The task is to find, among 10 crystals that contain gallium, one whose basal-plane lattice thermal conductivity at 300 K is 21.55 W/(m K), within 3.00 W/(m K). Candidates are calculated one after another with PBEsol in VASP 6.6.1. From earlier calculations, the Debye temperature of each candidate is already known:

| candidate | elastic Debye temperature (K) |
|---|---|
| Ga2HgS4 (I-4) | 252.0 |
| Al2GaAs2P (I-4m2) | 394.6 |
| Ga3SbAsP (P3m1) | 310.9 |
| YAl2GaN4 (P-42m) | 521.9 |
| GaAlP2 (I-42d) | 471.9 |
| AlGa2N3 (I-4m2) | 682.3 |
| ZnGa2S4 (I-4) | 339.3 |
| Al3GaInSb5 (R3m) | 253.4 |
| Sc2AlGaN4 (I-4) | 538.2 |
| ScAlGa2N4 (P-4m2) | 567.1 |

Among crystals that contain gallium, a higher Debye temperature has mostly gone with a higher basal-plane lattice thermal conductivity at 300 K in earlier results, and this guides which candidate we try. The first candidate is Sc2AlGaN4, with a basal-plane lattice thermal conductivity at 300 K of 32.47 W/(m K). The value is above the target. A lower Debye temperature is therefore sought, and GaAlP2 (471.9 K) is calculated next, giving 40.14 W/(m K). The rule of thumb fails for GaAlP2, whose result moved away from the target. The Debye temperature alone does not settle it, so we keep going. We are above the target and therefore move to a lower Debye temperature. For Al2GaAs2P, at 394.6 K, we find 31.80 W/(m K). From the last two results, a linear estimate places the target at a Debye temperature of about 299.6 K. Among the candidates left, Ga3SbAsP with 310.9 K is nearest. It gives 19.93 W/(m K). This crystal meets the target, and the search ends after four runs.